# Selection among crystals of space group P-43m by density

Which of 14 crystals of space group P-43m has a density of 4.2 g/cm³, within 0.2 g/cm³? The density is calculated with PET-OMat-S in UPET 0.3.1, one candidate at a time. The following table gives the known mean atomic mass of every candidate.

```
candidate    mean atomic mass (u)
Si3C5                          18
AlIn3As4                       84
AlIn3P4                        62
CdHg3Te4                      153
Sc3BePS4                       34
AlIn3Sb4                      107
Ti3TaC4                        47
Mg4MoN4                        28
Au4BrN                        147
Fe4N                           47
In4Sb3P                       107
MoSi3C4                        29
MnCd3Te4                      113
NaLi4Ag3Se4                    58
```

Among crystals of space group P-43m, earlier results show a common trend: the higher the mean atomic mass, the higher the density, in most cases. This trend directs the search.

1. For MnCd3Te4, chosen first, the result is 5.3 g/cm³.
2. The value is too high. Moving to a lower mean atomic mass, we calculate AlIn3As4, whose mean atomic mass is 84 u, and obtain 5.0 g/cm³.
3. The last value is too high. Choosing a lower mean atomic mass leads to AlIn3P4, with a mean atomic mass of 62 u, which gives 4.1 g/cm³.

This matches the target of 4.2 g/cm³ within the tolerance. The crystal sought has been found.